Among 9 films that contain tin, we want one whose ionisation energy is 6.54 eV, within 0.10 eV. The ionisation energy comes from LDA calculations in GPAW, one crystal at a time. Structure relaxation was a separate step. It used another method, r2SCAN.

Here is the band gap for each candidate, taken from earlier calculations.

| candidate | crystal structure | film | band gap (eV) |
|---|---|---|---|
| GeSn(10-10) | wurtzite | 7.5 Å, H-capped | 0.691 |
| SrAlSnH(11-20) | P3m1 | 8.9 Å | 0.401 |
| SnO2(001) | Fd-3m | 4.5 Å | 1.336 |
| SnSiO4(010) | Cmmm | 12.9 Å | 1.484 |
| SnSeS(110) | Imma | 5.3 Å | 0.791 |
| ZrSnS4(110) | Imma | 7.7 Å | 0.808 |
| Si5Sn(11-20) | P3m1 | 7.9 Å, H-capped | 1.095 |
| SnPbTeS(100) | Pmmn | 8.7 Å | 0.459 |
| HfSnO4(001) | P2_1/c | 8.0 Å | 2.195 |

This rule holds for films that contain tin in earlier results: if the band gap is larger, the ionisation energy is mostly higher too. It guides the search.

1. The first candidate is Si5Sn(11-20). The calculation gives 4.80 eV.
2. This falls short. We try HfSnO4(001), with a larger band gap of 2.195 eV. It gives 6.87 eV.
3. The value is above the target. So the next crystal should have a smaller band gap. SnSiO4(010) has 1.484 eV, and it gives 7.46 eV.
4. The rule of thumb fails for SnSiO4(010). Its result moved away from the target. So the band gap alone does not decide it. We go on. Since the value is too high, the next choice is SnO2(001), with a smaller band gap of 1.336 eV. The result is 6.54 eV.

This is the crystal we were looking for.